We want the pressure that brings the lattice parameter a of TaNbN2 (Pmm2) to 2.8813 Å, to within 0.0020 Å. Calculations with PET-OMat-S in UPET are used to find it. Runs are limited to 0, 5, 10 and 15 GPa, and no other setting can be chosen.

A first run at 0 GPa yields 2.8943 Å. So far the result is too high, and pressure usually shortens the lattice parameters. The search therefore moves to 10 GPa, on the side that corrects this, and obtains 2.8700 Å.

From a straight line through the last two points, the target should lie near 5.3 GPa. The nearest setting we can use is 5 GPa, and it gives 2.8818 Å. This meets the target: at 5 GPa the value is 2.8818 Å. The search took three runs.